Finding the biaxial strain in the (0001) plane at which ReMoTe2S2 (P3m1) reaches a target volume per atom

Which biaxial strain in the (0001) plane gives ReMoTe2S2 (P3m1) a volume per atom of 19.9 Å³, within 0.1 Å³? Runs with PBE+D3(BJ) in GPAW are carried out until this is settled. Each run must use one of the following settings: -2, -1, 0, +1 and +2 %.

The run at +1 % serves as a starting point and gives 20.2 Å³. It is known that stretching a crystal usually gives it more volume. With the present value too high, the search therefore continues with 0 %, and the result is 19.9 Å³. This agrees with the target of 19.9 Å³ within the tolerance, which concludes the search after two runs.